**Finding the share of Al replaced by In for a target mean nearest-neighbour distance in GaAlN2 (P3m1)**

At which share of Al replaced by In does the mean nearest-neighbour distance of GaAlN2 (P3m1) come to 1.915 Å, within 0.005 Å? This is answered with calculations in SIESTA, using WC. The only settings that can be computed are 0, 33.3, 66.7 and 100 %.

At 66.7 %, the first run gives 1.959 Å. The value so far is too high. The direction of change is not yet known. A run at 33.3 % is made to find it. It gives 1.938 Å. The last step helped but did not go far enough. The next run, at 0 %, goes further. It gives 1.915 Å. That meets the target of 1.915 Å. No further runs are needed.